**Finding the biaxial strain in its plane that gives PtSnSe4 (single layer) the wanted ionisation energy**

For PtSnSe4 (single layer), I'm looking for the biaxial strain in its plane that gives an ionisation energy of 5.627 eV ± 0.010 eV, using LDA in VASP. The geometries used here were relaxed with PBEsol first. Calculations were possible at -2, -1, 0, +1 and +2 %, and at no other settings.

Starting point +1 %, result 5.704 eV.

The value is above the target, but one run says nothing about the slope. A second run at 0 % gives 5.632 eV.

So 0 % it is, with 5.632 eV, close enough to 5.627 eV. That took two runs.